The question was which of 13 crystals that contain gallium has a maximum atomic spin moment of 1.19 μB, within 0.10 μB. The maximum atomic spin moment was calculated with LDA in FLEUR MaX-R8.1, for one candidate at a time. The crystal structures had been relaxed with PBE before these calculations were made. The density of states near the Fermi level of each candidate is known from earlier calculations and is listed below.

| candidate | structure | DOS within 0.2 eV of the Fermi level (states/eV per atom) |
|---|---|---|
| Mn6AlGaC2 | Fm-3m | 0.8 |
| Mn2Al2GaSi | P4mm | 0.3 |
| MnGaGe | P4/nmm | 0.7 |
| NaGdGa6 | P4/mmm | 0.5 |
| MnGa | P4/mmm | 0.5 |
| Mn2Al2GaPb | P4mm | 0.4 |
| Mn2AlGa2 | Cmmm | 0.7 |
| Mn2Al2GaGe | P4mm | 0.3 |
| Ga2Fe3Co3Rh2 | P4mm | 0.7 |
| GaNi3 | Cu3Au type | 1.1 |
| Ga2Fe3Co3Ir2 | P4mm | 0.6 |
| GaRu3 | P6_3/mmc | 1.5 |
| Mn6GaSn | P-6m2 | 1.6 |

The candidates were chosen with the help of earlier results for crystals that contain gallium, in which a higher density of states near the Fermi level mostly goes together with a smaller maximum atomic spin moment. For MnGa, the first candidate, the maximum atomic spin moment came out as 2.42 μB. To bring the result down, Mn6AlGaC2 was taken next, as its density of states near the Fermi level of 0.8 states/eV per atom is higher. It gave 1.19 μB. With this value the target of 1.19 μB is reached within the tolerance, and this crystal was taken as the answer after two runs.